Target: an in-plane stress of 4.8 GPa for Al2Cu (antifluorite), to within 0.9 GPa. Variable: biaxial strain in the (001) plane. Calculations: EAM, LAMMPS. Calculations are available only at -3, -1.5, +1.5 and +3 %.

An initial calculation at -1.5 % gives -4.6 GPa. It is known that more stretching needs more tensile stress. As the value so far is too low, the search continued with +3 %. The result was 9.0 GPa. A straight line through the last two results puts the target near +1.6 %. At +1.5 %, the nearest setting available, the value is 5.0 GPa. This is within the tolerance of the target, and the search ends.

All runs described above are listed below in the order in which they were carried out.

| strain (%) | in-plane stress (GPa) |
|---|---|
| -1.5 | -4.6 |
| 3 | 9.0 |
| 1.5 | 5.0 |